The formation energy of 17 crystals that contain yttrium is not yet known. One with -3.20 eV/atom, within 0.10 eV/atom, is wanted. They are calculated one at a time with PBE in VASP.

The mean atomic mass of each candidate is already known:

```
candidate,mean atomic mass (u)
YCd4SbS3O (Pmmm),77
YCrO3 (R-3c),38
Y3Ga8Fe3 (Immm),71
TbYVC2 (Pnma),65
Y3ScO6 (Cm),41
KYAl2Au2 (Cm),96
YV8Sb5 (Pmmn),79
YRe2 (P6_3/mmc),154
YSc6N7 (R-3m),33
YScAl2O6 (I-42m),28
YGaN2 (Pmc2_1),47
Y3VAu5 (R-3),145
LiYTeSe (P3m1),76
Ba2YNi4O8 (Cmmm),48
LiY3Cd2Pd2 (R-3m),89
YFe4Si (P6/mmm),57
Y3Sc4GaN8 (Pm),39
```

Among crystals that contain yttrium, those with a higher mean atomic mass mostly have a higher formation energy. Earlier results show this. The search uses it. The search starts with YCd4SbS3O. The result is -0.72 eV/atom. The result is above the target, so a crystal with a lower mean atomic mass comes next. This is YScAl2O6, with 28 u. Its result is -3.19 eV/atom. Its value meets the target of -3.20 eV/atom. This is the crystal that was looked for.